**Which of the crystals of two elements has the effective hole mass we are after**

To find which of 13 crystals of two elements reaches an effective hole mass of 1.0 mₑ (within 0.1 mₑ), I calculated candidates one after the other using rVV10 in the unnamed plane-wave code.

The table below collects the band gap of the candidates from earlier calculations.

| candidate | structure | band gap (eV) |
|---|---|---|
| CsF | rock salt | 5.120 |
| Al2Se5 | C2/m | 1.099 |
| MoTe2 | P6_3/mmc | 0.683 |
| CS2 | Pnma | 2.570 |
| CaO | rock salt | 3.592 |
| BiI | C2/m | 0.418 |
| MoSe2 | R3m | 0.796 |
| CdI2 | P4_2/nmc | 1.690 |
| Se2C | Pa-3 | 2.141 |
| C5Br4 | P2_1/c | 1.731 |
| CO2 | Cmce | 6.239 |
| Sn2S3 | Pnma | 0.500 |
| Te2C | Pnma | 0.465 |

The guide here was a trend from earlier results for crystals of two elements, in which a larger band gap mostly comes with a larger effective hole mass. Starting with CsF, I got an effective hole mass of 1.8 mₑ. Too high, so I picked CS2, whose band gap of 2.570 eV is smaller. Its result was 1.5 mₑ. The value was above the target. Going to a smaller band gap meant Al2Se5, at 1.099 eV, which gave 0.8 mₑ. The last two results, joined by a straight line, point to a band gap of about 1.519 eV. Among those left, CdI2 is closest with 1.690 eV. Its result was 0.6 mₑ. Against the rule of thumb, CdI2 took the result further from the target, which shows that the band gap isn't all that matters. To bring the value up, I chose Se2C, with a larger band gap of 2.141 eV, and it gave 1.1 mₑ. Since this is within the tolerance, this crystal is the answer, found after five runs.